The aim of this search is to find the biaxial strain in the (001) plane at which the volume per atom of Sn2SeS3 (Ima2) reaches 23.62 Å³, within 0.05 Å³. Each run is a PBEsol calculation in VASP. No run can be made at settings other than -1, 0, +1 and +2 %.

Starting at 0 %, the calculation returns 23.94 Å³. So far the value is too high. It is known that stretching a crystal usually gives it more volume, and this points to -1 % as the next setting. The run there returns 23.59 Å³. This result is within the tolerance, so the search ends here. An interpolation between the runs puts the point of exactly 23.62 Å³ at about -0.91 %.